**Finding the share of Pb replaced by Sr that gives CsPbCl3 (cubic perovskite) a wanted band gap**

We want the band gap of CsPbCl3 (cubic perovskite) to be 6.2 eV, within 0.2 eV, and vary the share of Pb replaced by Sr to get there. The calculations use PBE0 in VASP. These values rest on structures relaxed earlier with r2SCAN. The calculations are limited to 0, 33.3, 66.7 and 100 %, and no other settings are possible.

Run 1 is at 100 %. It gives 7.1 eV.

First run: extreme setting, value too high. Only the settings on one side remain, so 66.7 % comes next. Result: 6.2 eV. Since this lies within the tolerance, the setting is accepted and the search ends.